## Tuning the lattice parameter c of TaVSi2 (Pmmm) through the pressure

To find the pressure at which TaVSi2 (Pmmm) attains a lattice parameter c of 4.3584 Å, within 0.0100 Å, we performed a series of PET-OMAD-S calculations with UPET. Since runs are possible only at 0, 5, 10 and 20 GPa, the answer is restricted to these values.

The first calculation, at 0 GPa, gives 4.3965 Å.

It is known that pressure usually shortens the lattice parameters. As the current result was too high, this pointed to 5 GPa as the next setting, and the run there gave 4.3251 Å. The search closed without success. Of the two adjacent settings 0 GPa and 5 GPa, whose results enclose the target of 4.3584 Å, 5 GPa comes nearer with 4.3251 Å, but still lies outside the tolerance, as does the other. Interpolating linearly between them gives about 2.7 GPa for the target.